**Finding the thickness of a film with (100) faces that gives Al5As4P (I-4) a chosen electron affinity**

For Al5As4P (I-4), we search for the thickness of a film with (100) faces that brings the electron affinity to 4.458 eV, allowing a deviation of 0.010 eV. All runs use PBEsol in VASP. Only the following settings are available for runs: 4.5, 8.9, 13.4 and 17.8 Å.

The run at 8.9 Å comes first and gives 4.619 eV. We are above the target and do not yet know in which direction the value falls, so a second run is made at 13.4 Å. It yields 4.487 eV. Still short of the target, we go on in the same direction to 17.8 Å, which yields 4.463 eV. The value falls within the tolerance, so no further runs are needed. In all, the search took three runs.